**Locating a crystal with a chosen electron affinity among films with (001) faces**

Among 15 films with (001) faces, we look for one with an electron affinity of 1.93 eV, within 0.20 eV, calculating the electron affinity with SCAN in VASP for one candidate at a time. All structures were taken from an earlier relaxation with PBEsol. Earlier calculations give the band gap for every candidate, as summarised in the following table.

| candidate | crystal structure | film | band gap (eV) |
|---|---|---|---|
| Sn3Se2O4(001) | – | 8 Å, Se at the surface | 0.90 |
| NaF(001) | rock salt | 13.9 Å | 6.59 |
| SnTe(001) | rock salt | 6.3 Å | 0.43 |
| TiO2(001) | I4_1/amd | 19.1 Å | 1.71 |
| MgO(001) | rock salt | 12.6 Å | 4.26 |
| Sc3Al2N5(001) | Immm | 22.8 Å | 0.92 |
| SnO2(001) | rutile | 9.6 Å | 1.07 |
| NaCl(001) | rock salt | 8.4 Å | 5.89 |
| ZrO2(001) | I4_1/amd | 5.3 Å | 4.11 |
| Na2SO4(001) | Fddd | 15.4 Å | 5.57 |
| Zn2Te3O8(001) | C2/c | 5.8 Å | 3.68 |
| GeO2(001) | rutile | 8.7 Å | 1.07 |
| Ti3SO5(001) | – | 14 Å, S at the surface | 2.31 |
| PbTe(001) | rock salt | 12.9 Å | 1.15 |
| LaNbO4(001) | I4_1/a | 11.5 Å | 4.32 |

Earlier results for films with (001) faces show that those with a larger band gap mostly have a smaller electron affinity, and we use this to guide the choice among them.

First in line is GeO2(001). Its electron affinity is 6.38 eV.

The value lies above the target, so we move to NaCl(001), whose larger band gap of 5.89 eV should help. It gives 1.17 eV.

Following a straight line through the previous two results, the target lies at a band gap of about 5.19 eV. We therefore take Na2SO4(001), whose band gap of 5.57 eV is closest among the rest, and obtain 1.83 eV.

That result lies within the tolerance, which makes this crystal the one sought. The search took three runs in total.